Calculations with PET-OMAD-S in UPET 0.3.1 seek the pressure at which the mean nearest-neighbour distance of Na2WO4 (spinel) equals 1.94 Å, within 0.01 Å. Runs can be made at 0, 5, 10 and 20 GPa only.

The first run is made at 0 GPa. The result is 1.96 Å. The result so far was too high. Since pressure usually brings the atoms closer together, the next run used 5 GPa. It gave 1.94 Å. This is within the tolerance, and the search ended.